Among 12 crystals of space group R-3, I searched for the one whose Young's modulus is 168 GPa, with a tolerance of 5 GPa. I calculated the Young's modulus for each candidate in turn using SevenNet-0+D3(BJ) in SevenNet 0.13.0. The table below lists the mean nearest-neighbour distance of each candidate, taken from earlier calculations.

<table>
<tr><th>candidate</th><th>mean nearest-neighbour distance (Å)</th></tr>
<tr><td>Li8GeO6</td><td>1.91</td></tr>
<tr><td>KTaO3</td><td>2.08</td></tr>
<tr><td>Na2Sr6BiSbO12</td><td>2.22</td></tr>
<tr><td>Sc4Zr3O12</td><td>2.07</td></tr>
<tr><td>La2AlGaO6</td><td>2.02</td></tr>
<tr><td>LiTa2CuO6</td><td>1.99</td></tr>
<tr><td>GaInO3</td><td>2.00</td></tr>
<tr><td>ScGaIn2O6</td><td>2.04</td></tr>
<tr><td>Lu4Ti3O12</td><td>2.00</td></tr>
<tr><td>Sc4Zr2TiO12</td><td>2.05</td></tr>
<tr><td>La2LuAlO6</td><td>2.05</td></tr>
<tr><td>LiBiO3</td><td>2.11</td></tr>
</table>

Since earlier results for crystals of space group R-3 show that a larger mean nearest-neighbour distance mostly means a lower Young's modulus, I used the mean nearest-neighbour distance to decide where to look next.

I started with La2LuAlO6, which gave 151 GPa.

Since the result was below the target, I moved to a smaller mean nearest-neighbour distance and tried La2AlGaO6 (2.02 Å), which gave 151 GPa.

To bring the result up, I went to LiTa2CuO6, which has a smaller mean nearest-neighbour distance (1.99 Å). Its result was 190 GPa.

Since the result was above the target, I moved to a larger mean nearest-neighbour distance and tried GaInO3 (2.00 Å), which gave 170 GPa.

I found that GaInO3 reaches 170 GPa, which meets the target, so the search ended here after four runs.